Calculations with PBEsol in Quantum ESPRESSO were used to find the biaxial strain in the (0001) plane at which InN (wurtzite) has a volume per atom of 15.84 Å³, within 0.03 Å³. The calculations are limited to -1.2, 0, +1.2 and +2.4 %.

The starting point was 0 %, which gave 15.40 Å³. So far the result is too low. It is known that stretching a crystal usually gives it more volume. The search therefore moves to +1.2 %. There the value is 15.62 Å³. A linear estimate from the last two runs places the target near +2.4 %. We used the nearest available setting, +2.4 %, and obtained 15.83 Å³. This lies within the tolerance of the target value. No further runs are needed.